Selecting from crystals of space group Pmc2_1 by band gap

One candidate at a time, the band gap is calculated with HSE06@PBE in GPAW until one of 8 crystals of space group Pmc2_1 gives 4.7 eV within 0.1 eV. The crystal structures were relaxed beforehand with PBE. Listed below, the mean atomic mass of every candidate, known beforehand.

\begin{tabular}{lr}
\hline
candidate & mean atomic mass (u) \\
\hline
Hf2TeSO10 & 48.33 \\
BaPbS2O8 & 44.72 \\
BiSbTe3 & 142.71 \\
BiSbS3 & 85.38 \\
BiSbSe3 & 113.53 \\
Zn2SeS & 60.45 \\
GaInAsP & 72.61 \\
PbSnS2 & 97.51 \\
\hline
\end{tabular}

Guide for the search: in crystals of space group Pmc2_1, earlier results pair a higher mean atomic mass mostly with a smaller band gap.

Starting with BiSbSe3, the band gap comes out as 1.3 eV. Being below the target, this result points to a crystal with a lower mean atomic mass. Hf2TeSO10, whose mean atomic mass is 48.33 u, gives 3.4 eV. A lower mean atomic mass should raise the result. Candidate BaPbS2O8 (44.72 u) gives 5.8 eV. End of search, three runs in total. By the results and the rule used to choose candidates, the mean atomic mass sought lies between 44.72 u and 48.33 u. No untried candidate has a mean atomic mass in this window. Closest: BaPbS2O8, with 5.8 eV.